## Search over pressure for the target lattice parameter a of AlP (wurtzite)

For AlP (wurtzite), we vary the pressure and calculate the lattice parameter a with PBEsol in Quantum ESPRESSO until it meets 3.83 Å, within 0.01 Å. We can run calculations only at 0, 2, 4 and 8 GPa.

Starting at 0 GPa, the calculation gives 3.86 Å.

Because pressure usually shortens the lattice parameters, a result that is too high points to 4 GPa as the next setting. That run gives 3.80 Å.

The last two runs, joined by a straight line, point to roughly 2.0 GPa. At 2 GPa, the nearest available setting, the result is 3.83 Å.

That is within the tolerance, which ends the search after three runs.